# Solution: picking one of the crystals of space group Pmmn with a set minimum direct gap

Question: which of the 14 crystals of space group Pmmn reaches a minimum direct gap of 7.507 eV, within 0.200 eV? It is answered by calculating one candidate at a time with HSE06@PBE in GPAW. The crystal structures were relaxed beforehand with another method, PBE+D3(BJ).

The table gives the known mean atomic mass of the candidates:

```
candidate  mean atomic mass (u)
AlClO                     26.14
WMoS4                     68.01
HfBrN                     90.80
GaSBr                     60.56
AlOF                      20.66
AlIO                      56.63
Ta2Se5                   108.11
ZrBrN                     61.71
Nb2O5                     37.97
ZrNCl                     46.89
InBrO                     70.24
AlHO2                     15.00
WMoSe4                    99.28
ZrIN                      77.38
```

To choose the next candidate, use the trend seen earlier for crystals of space group Pmmn: those with a higher mean atomic mass mostly have a smaller minimum direct gap. First comes Ta2Se5. Its minimum direct gap is 1.683 eV. That is too low, so a crystal with a lower mean atomic mass comes next: AlClO, with a mean atomic mass of 26.14 u. It gives 7.451 eV. Since this result meets the target within the tolerance, this crystal is the answer.